Share of In replaced by Al as a control on the maximum zone-centre vibration frequency of InP (zinc blende)

We search for the share of In replaced by Al that brings the maximum zone-centre vibration frequency of InP (zinc blende) to 385.6 cm⁻¹, with a tolerance of 5.0 cm⁻¹. Each run uses PET-OMAD-S in UPET 0.3.1. The choice of settings is limited to 0, 25, 50, 75 and 100 %.

The first run, at 50 %, gives 408.5 cm⁻¹.

Since the value is too high and the direction is unknown, we try 0 %. This gives 324.0 cm⁻¹.

The last two runs define a line that meets the target near 36 %. Running at 25 %, the nearest setting, gives 387.8 cm⁻¹.

This meets the target of 385.6 cm⁻¹ within the tolerance, and the search stops.

All runs from this section are collected in the following table in the order they were carried out.

| share replaced (%) | max. vibration at Γ (cm⁻¹) |
|---|---|
| 50 | 408.5 |
| 0 | 324.0 |
| 25 | 387.8 |